The question addressed here is what share of Si replaced by Sb gives NiPt3Si4 (Pm) a lattice parameter a of 5.791 Å, to within 0.010 Å. Each step is a calculation with PET-OMat-S, carried out in UPET. The available settings are limited to 0, 6.25, 12.5 and 25 %.

Run 1 is at 0 % and gives 5.494 Å.
An undershoot at the very first run, which used the outermost setting, leaves a single direction open. Moving one step in that direction, to 6.25 %, gives 5.567 Å.
On a straight-line estimate the target falls at about 25.4 %, so the next run is at the nearest setting, 25 %. It gives 5.787 Å.
As this is close enough to the target of 5.791 Å, no further runs were needed.